### Finding the pressure that gives SiGe5N8 (Pm) a chosen minimum direct gap

The target is a minimum direct gap of 4.14 eV for SiGe5N8 (Pm), within 0.04 eV, and the variable to adjust is the pressure. Each run was a calculation with HSE06@PBE in GPAW. The geometries come from an earlier relaxation with PBE. In practice, runs were possible at the following settings and no others: 0, 5, 10 and 20 GPa.

The search began with a run at 20 GPa, giving 4.34 eV. The first run used the setting at one end of the available range, and the value it gave was too high. This meant that only the settings on one side of it were left to try, so the next run used 10 GPa, which gave 4.13 eV. This is close enough to 4.14 eV to meet the tolerance, and so the search ended.